# A screen of crystals of two elements by Debye temperature

The runs below search 11 crystals of two elements for one whose Debye temperature is 792.7 K, allowing 30.0 K either way. Each run covers one candidate and uses PET-OMat-S in UPET. Listed below is the volume per atom for each candidate, known from calculations carried out earlier.

| candidate | volume per atom (Å³) |
|---|---|
| NaSi5 (P-42_1m) | 18.339 |
| MnPt4 (I4/mmm) | 15.199 |
| TiO2 (rutile) | 10.702 |
| InPt (CsCl type) | 18.276 |
| SnSe2 (I-42d) | 34.569 |
| Cr3Si (Fm-3m) | 11.783 |
| MnGa2 (P4/mmm) | 16.123 |
| HfBe12 (I4/mmm) | 8.974 |
| Al3Pt5 (Cmmm) | 14.838 |
| TaFe (CsCl type) | 14.369 |
| LaCd (CsCl type) | 30.524 |

Within crystals of two elements, previous results show an opposite trend between the two properties: as the volume per atom increases, the Debye temperature mostly decreases. The next candidate is chosen with this in mind.

The first candidate is HfBe12, and its Debye temperature comes out as 884.1 K.

The last result is too high, so a crystal with a larger volume per atom is next: Cr3Si, whose volume per atom is 11.783 Å³. It gives 542.2 K.

Drawing a straight line through the last two points gives a volume per atom of roughly 9.725 Å³ for the target, and the nearest remaining candidate, TiO2 (10.702 Å³), yields 778.2 K.

With this result the search is complete. It took three runs in total.